## The minimum optical phonon frequency of crystals of space group P-4m2 and selection of a candidate with the target value

The aim was to find which of 14 crystals of space group P-4m2 has a minimum optical phonon frequency of 213.6 cm⁻¹ to within 6.0 cm⁻¹. Candidates were calculated one after another with UPET at the PET-MAD-S 1.6 level.

Values of the bulk modulus are available from earlier calculations for all candidates and are collected in the following table.

| candidate | bulk modulus (GPa) |
|---|---|
| GaInP2 | 71 |
| GaInAs2 | 58 |
| MoSiC2 | 192 |
| Al4Sb3As | 54 |
| InAlSb2 | 46 |
| Al4Bi3As | 49 |
| GaAlP2 | 79 |
| GaInSb2 | 44 |
| Nb2CuAuSi4 | 146 |
| ZnPbP2 | 64 |
| In3AgSb2Te2 | 42 |
| Ga2PN | 123 |
| MgZnO2 | 134 |
| NaCuSnN2 | 70 |

Candidates were selected with the help of earlier results for crystals of space group P-4m2, which show that a higher bulk modulus mostly coincides with a higher minimum optical phonon frequency.

Initially, GaInAs2 was calculated, and its minimum optical phonon frequency was found to be 66.4 cm⁻¹. The value being below the target, the next candidate was MoSiC2, which has a higher bulk modulus (192 GPa). It gave 215.6 cm⁻¹. This crystal matches the target of 213.6 cm⁻¹ within the tolerance and was accordingly taken as the result of the search.